For Ga3In2N5 (R3m), the biaxial strain in the (0001) plane is sought at which the mean nearest-neighbour distance equals 1.9821 Å, with a tolerance of 0.0010 Å. The values are obtained from calculations with PBEsol in VASP. For this purpose, computations are limited to the values -3.6, -2.4, -1.2 and 0 %.

The first run, at 0 %, gives 1.9906 Å. It is known that stretching a crystal usually moves its atoms apart. As the value at this stage is too high, the search proceeds to -2.4 %, which gives 1.9782 Å. A linear estimate based on the last two results places the target near -1.6 %. The run is therefore made at -1.2 %, the closest available setting, and yields 1.9845 Å. The settings -2.4 % and -1.2 % are adjacent among those available, and the target of 1.9821 Å lies between their results, yet neither result falls within the tolerance. The closer of the two is -1.2 %, with 1.9845 Å. Linear interpolation between the two results places the target at about -1.7 %.